### Selecting from crystals of space group Cm that contain copper a crystal with a required Young's modulus

The target is a Young's modulus of 176.5 GPa, within 4.0 GPa, among 10 crystals of space group Cm that contain copper. Calculations with EAM in LAMMPS 22 Jul 2025 were done for one candidate at a time.

The table below lists the mean nearest-neighbour distance of each candidate, taken from earlier calculations.

| candidate | mean nearest-neighbour distance (Å) |
|---|---|
| Co2Ni3Cu2 | 2.4864 |
| Cu4AgPt | 2.5725 |
| Cu3AgPt | 2.5794 |
| Ti2Al3Cu | 2.7715 |
| NiCuAgPd | 2.6555 |
| CoCu | 2.5013 |
| CoCu5Pt | 2.5090 |
| Co2CuPt | 2.5183 |
| Co4NiCu | 2.4963 |
| Co4NiCu5 | 2.5068 |

In earlier results for crystals of space group Cm that contain copper, the mean nearest-neighbour distance and the Young's modulus mostly move in opposite directions, with a larger mean nearest-neighbour distance going with a lower Young's modulus, and this guided the choice.

1. The first candidate is Co2Ni3Cu2, and its Young's modulus comes out as 188.3 GPa.
2. Since the result is too high, I moved to CoCu5Pt, whose mean nearest-neighbour distance is larger at 2.5090 Å, and this gives 146.8 GPa.
3. Based on a straight line through the last two results, the mean nearest-neighbour distance needed is about 2.4928 Å. The closest remaining candidate is Co4NiCu (2.4963 Å), giving 177.9 GPa.

This is close enough to 176.5 GPa to meet the tolerance, so this crystal is the one that was wanted.